We ask at which biaxial strain in the (100) plane the band gap of Al2GaN3 (C222) reaches 3.686 eV, within 0.020 eV. r2SCAN calculations in VASP 6.6.1 answer this. Calculations are available only at 0, +1, +2 and +3 %.

At 0 %, the result is 3.827 eV.

The search began at an end of the available settings. That result exceeds the target. The next candidate is +2 %, on the only side left. It yields 3.564 eV.

A straight line through the last two points meets the target near +1.1 %. We take +1 %, the nearest setting, which gives 3.690 eV.

It matches the target of 3.686 eV within the tolerance. No further runs are needed.